Search over pressure for a chosen volume per atom of Sr2ZrPbO6 (Fm-3m)

Target: a volume per atom of 14.048 Å³ for Sr2ZrPbO6 (Fm-3m), within 0.030 Å³. Setting varied: pressure. Each run is calculated with r2SCAN in VASP. Calculations can be performed at 0, 2.5, 5 and 7.5 GPa only.

The initial run is made at 0 GPa and gives 14.690 Å³. 5 GPa is chosen next because the value is too high and pressure lowers the volume per atom. The calculation returns 14.239 Å³.

The last two runs define a straight line that meets the target at about 7.1 GPa. The nearest possible setting, 7.5 GPa, yields 14.040 Å³. This is within the tolerance of the target, and the search ends after three runs.